Finding a chosen maximum zone-centre phonon frequency without LO shift among crystals that contain hafnium

Here the question is which of 11 crystals that contain hafnium gives a maximum zone-centre phonon frequency without LO shift of 177.2 cm⁻¹. A deviation of 20.0 cm⁻¹ is allowed. The maximum zone-centre phonon frequency without LO shift is calculated candidate by candidate, using PBE in VASP 6.6.1. The table below shows the mean nearest-neighbour distance for each candidate. These values come from earlier calculations.

```
candidate              mean nearest-neighbour distance (Å)
HfSi2 (Fddd)                                        2.6401
HfTi4N5 (I4/m)                                      2.1128
Hf2SN2 (P-3m1)                                      2.2574
HfTiPb2O6 (R3m)                                     2.0731
HfTiPb2O6 (Pmm2)                                    2.0490
HfSn3O8 (Cmmm)                                      2.0914
HfPdSn (half-Heusler)                               2.7528
HfGeO4 (P-4m2)                                      1.9543
HfSi5C6 (P3m1)                                      1.9206
HfMoO5 (Pm)                                         1.8888
BaSrHf2O6 (Fm-3m)                                   2.2582
```

Among crystals that contain hafnium, a larger mean nearest-neighbour distance mostly goes with a lower maximum zone-centre phonon frequency without LO shift. Earlier results show this. We use it to pick the next candidate. First comes BaSrHf2O6. Its result is 812.3 cm⁻¹. This lies above the target. A larger mean nearest-neighbour distance should help. HfPdSn is taken next, with a mean nearest-neighbour distance of 2.7528 Å. The result is 182.1 cm⁻¹. The search ends here. This crystal is the one sought.